The aim is to find, among 9 crystals of four elements, one whose formation energy is −2.075 eV/atom to within 0.100 eV/atom. Each candidate is calculated in turn with SevenNet-0, using SevenNet.

We already have the mean atomic mass for all candidates, as listed below.

| candidate | structure | mean atomic mass (u) |
|---|---|---|
| Zr2HfTiSi8 | Cm | 52.79 |
| MgZnGeSe4 | C2/m | 68.31 |
| Zn2Cd2SeS3 | R3m | 66.34 |
| WMoSiC | P31m | 79.97 |
| Al2SnPbO6 | R32 | 47.59 |
| Y6ScInN8 | C2/m | 50.33 |
| LiPbBO4 | I-4 | 41.28 |
| Ba3Y2O5F2 | I4/mmm | 58.98 |
| Mg4HfTiO8 | P222_1 | 32.25 |

In earlier results for crystals of four elements, the ones whose mean atomic mass is higher mostly have a formation energy that is higher, so the mean atomic mass is a useful guide here.

The first candidate is Mg4HfTiO8, and its formation energy comes out as −3.000 eV/atom. Too low a value calls for a higher mean atomic mass. The candidate Al2SnPbO6, with 47.59 u, is calculated next and gives −2.005 eV/atom. So this is the one, and no further candidates need checking.